Which of 14 crystals that contain vanadium has a minimum direct gap of 1.3 eV, within 0.1 eV? I calculated the minimum direct gap with HSE06 in the unnamed plane-wave code, one candidate at a time. The structures used here were relaxed beforehand with PBE. Below, each candidate is listed with its known mean atomic mass.

```
candidate             mean atomic mass (u)
VCoSi (half-Heusler)                    46
TaVO5 (Pm)                              45
VCu3S4 (P-43m)                          46
VGe2SbO6 (Amm2)                         41
TaVO5 (C2/m)                            45
TaVO5 (I4mm)                            45
Sr4VAlO8 (C2/m)                         40
V2In4O7 (P-3m1)                         52
V2Cd2O7 (C2/m)                          40
Ba2VGaO6 (Pmm2)                         49
Mg4V2O9 (P-3c1)                         23
Ca2ScVO6 (I4/m)                         27
V2MnCoSb2 (R3m)                         77
VSn2SbO6 (Amm2)                         51
```

For crystals that contain vanadium, earlier results indicate that a higher mean atomic mass mostly goes with a smaller value of minimum direct gap, and I chose the candidates with this in mind.

1. The first candidate is VSn2SbO6, and its minimum direct gap comes out as 2.2 eV.
2. That is too high, so I turned next to a crystal with a higher mean atomic mass: V2In4O7, whose mean atomic mass is 52 u. It gives 1.3 eV.

So this is the crystal that the search was meant to find, reached after two runs.